Using GPAW and PBE0@PBE, we sought the biaxial strain in the (001) plane at which the band gap of AlGa2N3 (Imm2) comes to 4.406 eV, with a tolerance of 0.007 eV. The geometries come from an earlier PBEsol relaxation. The possible settings are 0, +0.5, +1 and +1.5 %, and no others.

A first calculation at +1.5 % yields 4.291 eV.
With the first run at an extreme setting and its value too low, the search can only continue to one side. +0.5 % gives 4.402 eV.
The target, 4.406 eV, is met within tolerance, and the search ends.